Finding the pressure that gives CdSnO2 (P4/nmm) a chosen volume per atom

For CdSnO2 (P4/nmm), we want to find the pressure at which the volume per atom comes to 15.48 Å³, within 0.03 Å³. We answer this with calculations using r2SCAN+rVV10 in VASP. It helps to know from the start that runs are possible only at 0, 0.5, 1 and 1.5 GPa and at no setting in between.

The first run, at 0 GPa, gives 15.86 Å³.

At this point the result is too high. Here a basic fact helps us: pressure lowers the volume per atom. Following it, we choose 0.5 GPa for the next run and obtain 15.67 Å³.

A linear estimate from the last two runs puts the target at about 1.00 GPa. The nearest setting we can use is 1 GPa, which gives 15.49 Å³.

We have reached 15.48 Å³ within the tolerance, and the search ends here.

For reference, here are all the runs from this example, listed in the order they were made.

```
pressure (GPa)  volume per atom (Å³)
0                              15.86
0.5                            15.67
1                              15.49
```